# Picking one of the crystals that contain cadmium by its minimum direct gap

Here we search 9 crystals that contain cadmium for a minimum direct gap of 2.701 eV. The tolerance is 0.060 eV. We calculate one candidate after the other with LAK in VASP. The crystal structures were relaxed beforehand with a different method, LDA.

Here is the mean atomic mass of each candidate. These values are already known.

| candidate | structure | mean atomic mass (u) |
|---|---|---|
| Zn5CdTe3S3 | P3m1 | 77 |
| Lu2CdS4 | spinel | 84 |
| MgZn2CdO4 | P4mm | 41 |
| V2ZnCdO7 | C2 | 36 |
| In2CdS4 | spinel | 67 |
| CaCdSi2O6 | C2/c | 30 |
| CdSe | wurtzite | 96 |
| CdPbTeSe | R3m | 132 |
| Zn3Cd2Se2S3 | R3m | 68 |

Earlier results give us a rule of thumb for crystals that contain cadmium. When the mean atomic mass is higher, the minimum direct gap is mostly smaller. This guides which candidate we try.

First candidate: V2ZnCdO7. Its minimum direct gap is 2.905 eV.

We are above the target. So we look for a higher mean atomic mass. MgZn2CdO4, at 41 u, gives 2.986 eV.

This is further from the target than before, even though MgZn2CdO4 was chosen by the rule of thumb. Clearly the mean atomic mass is not the only thing that matters. We keep going. We are above the target. So we look for a higher mean atomic mass. In2CdS4, at 67 u, gives 2.718 eV.

That is close enough to 2.701 eV. This crystal is the one we wanted.